The question is which biaxial strain in the (0001) plane brings the mean nearest-neighbour distance of ZnCO3 (R-3c) to 1.471 Å, within 0.001 Å. Calculations with MACE-MPA-0 in MACE answer it. The available settings are limited to 0, +0.75, +1.5 and +2.25 %.

The first run, at 0 %, gives 1.468 Å.

Stretching a crystal usually moves its atoms apart. With the value too low, the next run uses +0.75 % and gives 1.471 Å. The target is 1.471 Å, and this result is within tolerance. The search ends after two runs.